The band gap of Mg2ZnO3 (P-3m1) is calculated at several values of strain along [0001] under uniaxial stress with PBE in VASP, until it reaches 2.71 eV to within 0.01 eV. The settings open to calculation are limited to 0, +1, +2 and +3 %.

The initial calculation, at 0 %, returns 2.89 eV.
A value above the target from the first run, taken at an end of the range, leaves only one direction open. Next in that direction is +2 %, with a result of 2.75 eV.
The last two runs, joined by a straight line, reach the target at approximately +2.6 %. The next run is therefore at +3 %, which gives 2.68 eV.
No available setting reaches 2.71 eV within the tolerance. The adjacent settings +2 % and +3 % give results on either side of it. Setting +3 % is the closer, with 2.68 eV, and a linear estimate between the two gives about +2.6 %.